The task is to find, among 12 crystals of two elements, one with a mean nearest-neighbour distance of 2.9169 Å, within 0.0200 Å. Candidates are calculated one after another with r2SCAN in GPAW.

The following table lists the candidates together with their known mean atomic mass.

```
candidate,mean atomic mass (u)
InBi (NiAs type),162
Nb5W3 (Cmm2),127
MgAl2 (I4/mmm),26
CaGa2 (P6/mmm),60
ZnGa2 (fluorite),68
TlSe (P6_3/mmc),142
LaSe (rock salt),109
AuSb4 (I4_1/a),137
BaSi2 (CdI2 type),64
Li2S (Pn-3m),15
BaCl2 (fluorite),69
BiSb (R3m),165
```

The choice is guided by earlier results for crystals of two elements, in which a higher mean atomic mass mostly goes with a larger mean nearest-neighbour distance. The first candidate is AuSb4, and its mean nearest-neighbour distance comes out as 2.7127 Å. Since the result is below the target, the next candidate should have a higher mean atomic mass. We choose BiSb (165 u), which gives 3.0007 Å. We next take InBi, whose mean atomic mass of 162 u is closest to the linear estimate of 157 u from the last two results. It gives 3.1389 Å. This goes against the rule: InBi is further from the target, not closer. The mean atomic mass evidently does not decide everything, and the search goes on. Because the last result is too high, the next choice is TlSe, a crystal with a lower mean atomic mass (142 u). It gives 2.9082 Å. This matches the target of 2.9169 Å within the tolerance, so this crystal is the one we were looking for, found after four runs.